At which biaxial strain in the (001) plane does the volume per atom of Sr2AlCdBi4 (I-4m2) come to 32.26 Å³, within a tolerance of 0.05 Å³? To answer this, a series of PBE calculations was run in CP2K. Calculations are available only at -4.5, -3, -1.5 and 0 %, so the answer can be given only in terms of these settings.

The search begins at 0 %, where the calculation yields 32.42 Å³.

The present value is too high. Given that stretching a crystal usually gives it more volume, the appropriate step is towards −1.5 %, and the run at that setting returned 32.16 Å³. At this point the search stops without success. The results for −1.5 % and 0 % enclose the target of 32.26 Å³, yet these neighbouring settings both miss the tolerance. Of the two, −1.5 % comes closest with 32.16 Å³, and a linear estimate between them puts the target at approximately −0.9 %.